## Density of MgZn4Se2S3 (R3m) as a function of biaxial strain in the (0001) plane

Target: a density of 4.15 g/cm³ (tolerance 0.01 g/cm³) for MgZn4Se2S3 (R3m), adjusted through the biaxial strain in the (0001) plane. Method: vdW-DF-cx, SIESTA. The computed settings are restricted to -2.4, -1.6, -0.8 and 0 %.

The first run, at 0 %, gives 4.06 g/cm³.

The value obtained so far is too low, and stretching a crystal usually lowers its density. The search therefore moved to −1.6 %, where the result is 4.15 g/cm³. This meets the target within the tolerance, so the search terminates.